### Selecting one of the crystals of space group Cmmm by its density

A crystal with a density of 6.82 g/cm³, within 0.20 g/cm³, is sought among 11 crystals of space group Cmmm. One candidate at a time is calculated with PBEsol in VASP.

The mean atomic mass is available for all candidates and appears in the following table.

| candidate | mean atomic mass (u) |
|---|---|
| NbPF | 47.63 |
| SnPb2Se3 | 128.34 |
| TiVSi2 | 38.74 |
| TaHg2 | 194.04 |
| Y2MgNiAg | 73.74 |
| Ti4Al3Si | 37.56 |
| VGaS4 | 41.48 |
| Mg3ZnF8 | 24.19 |
| TaAsO4 | 53.31 |
| CaGe2 | 61.78 |
| Re2MoO9 | 51.03 |

The choice of candidates is guided by earlier results for crystals of space group Cmmm. In these, the density is mostly higher when the mean atomic mass is higher. Candidate 1 is TiVSi2. Its density is 4.81 g/cm³. The result is below the target. A higher mean atomic mass is chosen next: Y2MgNiAg, with 73.74 u, which gives 5.70 g/cm³. A linear estimate gives a mean atomic mass of about 117.78 u. Among the remaining candidates, SnPb2Se3 comes closest at 128.34 u. It gives 7.68 g/cm³. By the search rule and the results so far, the wanted crystal should have a mean atomic mass from 73.74 u to 128.34 u. Among the untried candidates, none has a mean atomic mass in this range. The search therefore ends here. The closest result is 7.68 g/cm³, obtained for SnPb2Se3.